The question is at which share of K replaced by Rb the mean nearest-neighbour distance of KBr (rock salt) reaches 3.39 Å, within 0.01 Å. Calculations with PET-OMAD-S in UPET 0.3.1 provide the answer. Calculations are available only at 0, 25, 50, 75 and 100 %, so the search is confined to these settings.

The search begins at 25 %, where the value is 3.32 Å.

The result lies below the target. To find out which way to go, a further run at 50 % was performed, which gives 3.36 Å.

According to a linear estimate from the last two runs, the target lies near 69 %. At 75 %, the nearest setting available, the calculation yields 3.39 Å.

That result falls within the tolerance, which brought the search to an end.